From a set of 8 crystals of four elements, a crystal with a minimum direct gap of 1.5 eV, within 0.1 eV, is to be found by successive r2SCAN+D3(BJ)-ATM+SOC calculations with the unnamed code. Earlier calculations provide the mean nearest-neighbour distance of every candidate, and these values are collected below.

| candidate | structure | mean nearest-neighbour distance (Å) |
|---|---|---|
| Al4Te2SeS | P3m1 | 2.517 |
| H4CN2O | Pnma | 1.074 |
| In4Te2SeS | P3m1 | 2.711 |
| Al2GaInN4 | P-6m2 | 1.991 |
| Ga4Te2SeS | P3m1 | 2.481 |
| Li2ZrTeO6 | R3 | 1.944 |
| TeH4CN2 | Pnma | 1.191 |
| H4SeCN2 | Pmc2_1 | 1.162 |

The choice of candidates is guided by earlier results for crystals of four elements, in which those with a larger mean nearest-neighbour distance mostly show a smaller minimum direct gap.

H4CN2O is calculated first and gives 5.8 eV. The result lies above the target, and the next candidate is therefore Al4Te2SeS, whose mean nearest-neighbour distance is larger at 2.517 Å. A value of 1.5 eV is obtained. This crystal is therefore the one sought, and the search was ended after two runs.